The question is which of 12 crystals of space group R3c has a formation energy of -1.34 eV/atom, within 0.09 eV/atom. The formation energy is calculated with LDA in SIESTA 5.4.2, one candidate at a time. The mean nearest-neighbour distance of every candidate is available from previous calculations, listed below.

| candidate | mean nearest-neighbour distance (Å) |
|---|---|
| HfCdO3 | 2.06 |
| Na3AsS3 | 2.51 |
| NaNbO3 | 1.99 |
| ZrCdO3 | 2.07 |
| Zr3CN | 2.25 |
| AlGaO3 | 1.87 |
| LiBiO3 | 2.01 |
| ScCrO3 | 1.95 |
| CrBiO3 | 2.03 |
| TiAlO3 | 1.88 |
| NaBiO3 | 2.14 |
| NaTaSe3 | 2.50 |

A rule of thumb from earlier work on crystals of space group R3c: where the mean nearest-neighbour distance is larger, the formation energy is mostly higher. This guides the choice here.

Starting with NaTaSe3, the result is -0.73 eV/atom.

To bring the value down, the next candidate needs a smaller mean nearest-neighbour distance. That is Zr3CN, with 2.25 Å, which gives -1.34 eV/atom.

So this crystal is the one, found after two runs.